The pressure is to be found at which SiO2 (rutile) has a lattice parameter c of 2.676 Å, within 0.001 Å. Calculations are done with PBEsol in VASP. Runs can be performed at the following settings only: 0, 2, 4 and 8 GPa.

First, 0 GPa is tried, giving 2.683 Å.

So far the result is too high. It is known that pressure usually shortens the lattice parameters. The next setting was therefore 4 GPa, which gave 2.676 Å. This is close enough to the target. The search was completed in two runs.